Question: which of 8 films that contain oxygen has a minimum direct gap of 1.05 eV, within 0.08 eV? The minimum direct gap is calculated for one candidate at a time with PBEsol in GPAW 26.7.0. The table below lists the mean nearest-neighbour distance of each candidate, taken from earlier calculations.

| candidate | crystal structure | film | mean nearest-neighbour distance (Å) |
|---|---|---|---|
| ZrO2(010) | P2_1/c | 7.8 Å | 2.01 |
| MgZr2O5(001) | Cmcm | 15.6 Å | 1.98 |
| TiSiN2O(010) | Cc | 8.7 Å | 1.70 |
| Na2O(111) | antifluorite | 12.8 Å | 2.40 |
| RbTlO(100) | P4/nmm | 12.7 Å | 2.29 |
| HfTiO4(001) | – | 7 Å, O at the surface | 1.92 |
| Ba2CaMoO6(110) | Fm-3m | 8.9 Å | 2.11 |
| Mg3Zn2O5(001) | Immm | 15.0 Å | 2.07 |

As earlier results for films that contain oxygen show, a larger mean nearest-neighbour distance usually means a smaller minimum direct gap. Candidates are chosen with this in mind. MgZr2O5(001) was calculated first and gives 3.99 eV. The value is above target. A larger mean nearest-neighbour distance should help, so RbTlO(100) (mean nearest-neighbour distance 2.29 Å) was run next and gives 1.07 eV. This is the crystal the search was looking for, so it ends here.